Which of these 15 crystals of four elements has an effective hole mass of 0.35 mₑ, within 0.08 mₑ? We calculate the effective hole mass with LDA in Quantum ESPRESSO, one candidate at a time. The structures used here had already been relaxed with another method, r2SCAN. The following table gives the band gap for each candidate, as obtained in earlier calculations.

```
candidate    structure  band gap (eV)
K4CdAsP            R3m          0.595
Hf2Si2SO7           Cm          3.321
La2HSe2F         P-6m2          1.661
Ba2H3NO6         P-62m          2.691
MgSc4ZnSe8       F-43m          0.386
AlGa4In3N8          Pm          0.769
Mg3Cd3Te5Se       P3m1          0.532
Al7Sb2As2P3        R3m          0.300
LaScB2O6           R-3          4.617
NaLaZr2O6         Pmma          3.547
CsPbIBr2        P4/mmm          1.340
Ba2TiPbO6       P4/mmm          0.715
Ca2H3NO6         P-62m          2.781
SiGeSn2O8         Pmmm          1.111
NaCNO              R3m          4.228
```

For crystals of four elements, earlier results give a useful rule: the band gap and the effective hole mass mostly rise together, so a larger band gap points to a larger effective hole mass. We let this guide the search.

We begin with K4CdAsP, which gives 1.93 mₑ. Too high. We therefore choose Al7Sb2As2P3, with a smaller band gap of 0.300 eV, and obtain 0.26 mₑ. Drawing a straight line through the two latest results, we expect the target at a band gap of about 0.316 eV. We take MgSc4ZnSe8, at 0.386 eV, and obtain 0.33 mₑ. This result agrees with 0.35 mₑ within the tolerance, and the search ends with this crystal after three runs.